Among 10 crystals that contain zinc, we search for one whose minimum optical phonon frequency is 66.4 cm⁻¹ within 2.0 cm⁻¹. The candidates are calculated one by one with MACE-MPA-0, using MACE.

We start from results that are already available. Earlier calculations give the following values of bulk modulus for the candidates.

| candidate | structure | bulk modulus (GPa) |
|---|---|---|
| YNbZn2O6 | Cc | 112 |
| ZnBe3Se2S2 | P3m1 | 80 |
| Mg2ZnHgO4 | Amm2 | 92 |
| Zn2AlNi3 | P4/mmm | 142 |
| Zn5HgTeS5 | P3m1 | 59 |
| LaZnPO | R-3m | 104 |
| Zn2HgO3 | P3m1 | 105 |
| Zn2HgSeS2 | P3m1 | 54 |
| MgZnHg2Te4 | Pmm2 | 36 |
| Mn2ZnCdTe4 | Pm | 38 |

Earlier results suggest a useful rule for crystals that contain zinc: those with a higher bulk modulus mostly have a higher minimum optical phonon frequency. The search followed this rule.

First we calculate Zn5HgTeS5 and obtain 18.4 cm⁻¹.

The last result falls short, so we go to YNbZn2O6, where the bulk modulus is higher (112 GPa). The calculation gives 65.9 cm⁻¹.

That matches the target of 66.4 cm⁻¹, and the search stops after two runs.